### Finding a match for a given density in crystals that contain boron

This memo tracks a search over 11 crystals that contain boron. Target density: 3.502 g/cm³, within 0.300 g/cm³. Runs use PET-OMAD-S in UPET, one crystal at a time. Known mean atomic mass for all candidates:

| candidate | mean atomic mass (u) |
|---|---|
| Al2GaInB2Sb6 (C2) | 82.6 |
| InB4Sb5 (R3m) | 76.7 |
| AlB3N4 (Cm) | 14.4 |
| YRh3B (Pm-3m) | 81.7 |
| B4P3N (P-43m) | 18.8 |
| FeW2B2 (Immm) | 89.0 |
| InB5P6 (Cm) | 29.6 |
| AlGa3B2N6 (Cm) | 28.5 |
| AlB3P4 (P3m1) | 22.9 |
| LiB (P6_3/mmc) | 8.9 |
| B2O3 (P3_121) | 13.9 |

For crystals that contain boron, earlier results show a trend: those with a higher mean atomic mass mostly have a higher density. The search uses this. First candidate: AlGa3B2N6. Its density is 5.075 g/cm³. Too high, so we look for a lower mean atomic mass. AlB3N4 has 14.4 u. It gives 3.417 g/cm³. This is the crystal that was looked for. The search ends after two runs.